Task: among 8 crystals of space group R-3m that contain palladium, find one whose density of states near the Fermi level is 1.074 states/eV per atom, within 0.050 states/eV per atom. Candidates are computed one after another. We use PBEsol in FLEUR MaX-R8.1.

The mean atomic mass is known for all candidates. The table gives it.

| candidate | mean atomic mass (u) |
|---|---|
| InPd | 110.62 |
| NiPd | 82.56 |
| MgPdO2 | 40.68 |
| Li2MgMnPd4 | 64.85 |
| PdPt | 150.75 |
| AuPd4 | 124.53 |
| CoNi6Pd | 64.69 |
| PdRh | 104.66 |

We limit the rule to crystals of space group R-3m that contain palladium. For these, earlier results show that a higher mean atomic mass mostly means a higher density of states near the Fermi level. The next candidate is chosen accordingly.

Li2MgMnPd4 is calculated first. Its density of states near the Fermi level is 0.249 states/eV per atom.

The result lies below the target. So we move to a higher mean atomic mass. InPd, with 110.62 u, gives 0.383 states/eV per atom.

The value falls short of the target. We pick a higher mean atomic mass. PdPt has 150.75 u and yields 1.833 states/eV per atom.

The linear estimate from the last two results is a mean atomic mass of about 129.74 u. The closest remaining candidate is AuPd4, with 124.53 u. Its result is 1.674 states/eV per atom.

The search is complete, with no crystal found. The bounds on the mean atomic mass are 110.62 u and 124.53 u. They come from the results so far together with the guiding rule. Every untried candidate lies outside them. The closest result belongs to AuPd4, at 1.674 states/eV per atom.